Finding the strain along [0001] under uniaxial stress that gives ScTlSe2 (R-3m) a chosen minimum direct gap

At which strain along [0001] under uniaxial stress does the minimum direct gap of ScTlSe2 (R-3m) reach 1.20 eV, within 0.02 eV? Calculations with r2SCAN in VASP answer this. Calculations are available only at -3.6, -2.4, -1.2 and 0 %.

At 0 %, the first run gives 1.43 eV. At the first setting, which lies at one end of those available, the value is too high. It follows that the next candidate is −1.2 %. This run gives 1.31 eV. A straight line through the last two runs reaches the target at about −2.3 %. The nearest available setting, −2.4 %, gives 1.20 eV. The search therefore ends, since the result is within the tolerance.